To find the strain along [001] under uniaxial stress at which ZrTi2Pb3O9 (P4mm) attains a volume per atom of 12.691 Å³, within 0.006 Å³, we performed a series of LDA calculations with VASP. Since runs are possible only at -1, -0.5, 0, +0.5 and +1 %, the answer is restricted to these values.

We began at 0 %, where the calculation yields 12.717 Å³.

It is known that stretching a crystal usually gives it more volume. As the current result was too high, this pointed to −1 % as the next setting, and the run there gave 12.666 Å³.

Drawing a straight line through the last two points suggests that the target is reached at roughly −0.51 %. At the nearest available setting, −0.5 %, the calculation yields 12.694 Å³.

The result is thus within the tolerance, and the search concluded after three runs in total.

All calculations referred to in the preceding paragraphs are gathered in the table below, listed chronologically.

```
strain (%)	volume per atom (Å³)
0	12.717
-1	12.666
-0.5	12.694
```